The mean nearest-neighbour distance of Ge2Sn2TeSe3 (P4/mmm) should come to 2.928 Å (tolerance 0.003 Å). The pressure is varied, and each setting is calculated with r2SCAN in GPAW. The available settings are 0, 0.5, 1 and 2 GPa, and no others can be run.

Run 1, at 0 GPa, yields 2.951 Å. So far the value is too high. Known from physics: pressure usually brings the atoms closer together. Next run uses 1 GPa and gives 2.934 Å.

Continuing past the last setting, 2 GPa is tried and yields 2.918 Å. Neither 1 GPa nor 2 GPa comes within the tolerance, though 2.928 Å lies between their results and no setting lies between them. Nearest: 1 GPa, with 2.934 Å. Drawing a straight line between the results gives about 1.38 GPa.